We want to find the biaxial strain in the (001) plane at which HfSiO4 (Cmmm) has a mean nearest-neighbour distance of 1.8440 Å, allowing 0.0010 Å either way. Each run is a calculation with PBE in VASP. Runs are available at -3, -2, -1 and 0 % and at no other settings.

Our starting point is 0 %, which gives 1.8621 Å.

The value so far is too high. We know that stretching a crystal usually moves its atoms apart, so the next setting to try is -1 %. It gives 1.8530 Å.

Drawing a straight line through the last two results, we expect the target near -2.0 %. We run at -2 %, the closest setting we can use, and get 1.8445 Å.

At -2 % we get 1.8445 Å, which meets the target. The search needed three runs.